For Y2C (R-3m), the biaxial strain in the (0001) plane giving a Fermi velocity of 1.88 ×10⁵ m/s within 0.02 ×10⁵ m/s is searched for, using PBEsol as implemented in VASP. The settings considered here are restricted to 0, +1.5, +3 and +4.5 %.

An initial run is made at 0 % and results in 2.23 ×10⁵ m/s. The first calculation used the setting at one end of the range and gave a value above the target. The search was accordingly restricted to the remaining side, where +1.5 % yielded 2.11 ×10⁵ m/s. A linear estimate from the last two runs places the target near +4.4 %. The closest setting available is +4.5 %, and it yields 1.89 ×10⁵ m/s. The target is thus reached within the tolerance, and the search was completed after three runs.